Finding a crystal with a set band gap among crystals of space group Cm that contain phosphorus

This search asks which of 14 crystals of space group Cm that contain phosphorus has a band gap of 1.067 eV, within 0.050 eV. We calculate the band gap with G0W0@PBE in VASP, one candidate at a time. We take the crystal structures from relaxations carried out with r2SCAN. Each candidate comes with a known mean atomic mass, listed below.

| candidate | mean atomic mass (u) |
|---|---|
| AlInAsP | 62 |
| AlIn3P4 | 62 |
| Al2InAsP2 | 51 |
| Al6SbAs3P2 | 48 |
| Al5GaSbAs3P2 | 51 |
| AlGaIn2As3P | 73 |
| AlIn3SbAsP2 | 79 |
| Al4SbP3 | 40 |
| Al3Ga3SbAs3P2 | 58 |
| In3AsP2 | 80 |
| Ga3As2P | 65 |
| Al3In3AsP5 | 55 |
| Ga6SbAs3P2 | 69 |
| Al2Ga4SbAs3P2 | 62 |

Earlier results for crystals of space group Cm that contain phosphorus show that those with a higher mean atomic mass mostly have a smaller band gap. This guides the choice among the candidates.

1. First, we calculate Al5GaSbAs3P2 and obtain 1.637 eV.
2. Too high, so we choose Ga3As2P, whose mean atomic mass is higher at 65 u. Its result is 1.640 eV.
3. The result for Ga3As2P moves away from the target, against the rule of thumb, so the mean atomic mass is not all that counts. Since the value is too high, we move to a higher mean atomic mass and calculate In3AsP2 (80 u), which yields 0.771 eV.
4. A linear estimate from the last two results places the target near a mean atomic mass of 75 u. The closest remaining candidate is AlGaIn2As3P, at 73 u, which yields 1.074 eV.

After four runs, AlGaIn2As3P reaches 1.074 eV, within the tolerance.